## A search over crystals that contain oxygen for a given mean nearest-neighbour distance

Using MACE-MPA-0 in MACE 0.3.16, the mean nearest-neighbour distance of 10 crystals that contain oxygen is calculated one at a time until one comes to 2.15 Å, within 0.01 Å.

For every candidate the mean atomic mass is already available, as shown in the following table.

```json
[
  {"candidate": "Na2ZnSiO4", "structure": "Pc", "mean atomic mass (u)": 25.4},
  {"candidate": "La2ZnO4", "structure": "I4/mmm", "mean atomic mass (u)": 58.2},
  {"candidate": "ScAlGa2O6", "structure": "P-6m2", "mean atomic mass (u)": 30.7},
  {"candidate": "Rb2K2Br2O", "structure": "I4/mmm", "mean atomic mass (u)": 60.7},
  {"candidate": "KLaHf2O6", "structure": "Pmm2", "mean atomic mass (u)": 63.1},
  {"candidate": "Sc2SnPbO6", "structure": "R3", "mean atomic mass (u)": 51.2},
  {"candidate": "KNbO3", "structure": "Amm2", "mean atomic mass (u)": 36.0},
  {"candidate": "BaSc2HfO6", "structure": "R32", "mean atomic mass (u)": 50.2},
  {"candidate": "GdO", "structure": "zinc blende", "mean atomic mass (u)": 86.6},
  {"candidate": "HfTi3O8", "structure": "C2/m", "mean atomic mass (u)": 37.5}
]
```

For crystals that contain oxygen, earlier results suggest that the mean atomic mass and the mean nearest-neighbour distance mostly rise together: a higher mean atomic mass tends to mean a larger mean nearest-neighbour distance. I chose the candidates with this in mind.

I started with Sc2SnPbO6, which gave 2.12 Å. The value is too low, so the next choice was La2ZnO4, whose mean atomic mass is higher at 58.2 u. It came out at 2.15 Å. Since that is close enough to 2.15 Å, this crystal is the one the search was meant to find, and the search ends after two runs.